The question here is which biaxial strain in the (11-20) plane brings the mean nearest-neighbour distance of Zn3Cd2S5 (R3m) to 2.357 Å within 0.001 Å, and we address it with PET-OMat-S+D3(BJ) in UPET. Runs were possible at -3, -2, -1 and 0 % and at no other settings, which limits the question to these points.

The search opens with a run at 0 %, which gives 2.368 Å. The value so far was too high. Because stretching a crystal usually moves its atoms apart, the next run used -2 %, which gave 2.348 Å. A linear estimate from the last two runs points to about -1.1 %, so we run at -1 %, the closest available setting, and obtain 2.357 Å. The result falls within the tolerance, which ends the search after three runs.